Calculations with PBE+D3(BJ) in VASP 6.6.1 are used to determine the biaxial strain in the (0001) plane at which Al2SeS (P-6m2) attains a mean nearest-neighbour distance of 2.350 Å, to within 0.002 Å. At our disposal are runs at the settings -3.6, -2.4, -1.2 and 0 % and at no others, and it is within this set that the answer has to be found.

At 0 %, the starting point, the result is 2.382 Å.
It is known that stretching a crystal usually moves its atoms apart. With the current value too high, this fixes the side on which the search must continue, and the run with -1.2 % returned 2.370 Å.
A straight line through the last two runs reaches the target at about -3.2 %. The nearest available setting is -3.6 %, which gives 2.346 Å.
The target thus lies between the results at -3.6 % and -1.2 %, so the next run is made at -2.4 %, between the two. It gives 2.358 Å.
No available setting gives a result within the tolerance. The target 2.350 Å falls between the results for the neighbouring settings -3.6 % and -2.4 %, yet both remain too far from it. Of these, -3.6 % comes closest, at 2.346 Å. Interpolating linearly between them, the target would be reached near -3.2 %.

For reference, the table below lists every run discussed so far, arranged in the sequence in which each was made.

```
strain (%),mean nearest-neighbour distance (Å)
0,2.382
-1.2,2.370
-3.6,2.346
-2.4,2.358
```